At which strain along [0001] under uniaxial stress does the minimum optical phonon frequency of Si (P6_3/mmc) reach 105.1 cm⁻¹, within 0.5 cm⁻¹? We answer this with LDA calculations in GPAW. The calculations can be set up for the following settings and no others: 0, +0.8, +1.6 and +2.4 %.

The search begins at 0 %, with a result of 95.1 cm⁻¹.

The first result, taken at an end of the range, was too low. This leaves only one direction open. Running with +1.6 % gives 101.9 cm⁻¹.

Fitting a straight line to the last two results puts the target near +2.35 %. The run at +2.4 %, the nearest setting, gives 104.8 cm⁻¹.

This falls within the tolerance. The search is complete after three runs.